### Si3Ge3N8 (C2): setting the lattice parameter c by means of the share of Si replaced by Sn

A search was made for the share of Si replaced by Sn at which the lattice parameter c of Si3Ge3N8 (C2) equals 7.008 Å to within 0.030 Å, using PBEsol as implemented in the unnamed code. Only the settings 0, 33.3, 66.7 and 100 % can be examined, as the runs are restricted to these values.

The value obtained at 0 %, the starting point, is 6.577 Å. With the first run placed at one end of the range of settings and its result too low, the remaining candidates all lay on one side, and the following run, at 33.3 %, gave 6.689 Å. The last step went in the right direction but not far enough, so the next calculation is made further on, at 100 %. It gives 7.218 Å. A straight line through the last two results reaches the target at about 74 %. The nearest available setting is 66.7 %, which gives 7.007 Å. This lies within the tolerance, and the search ended there.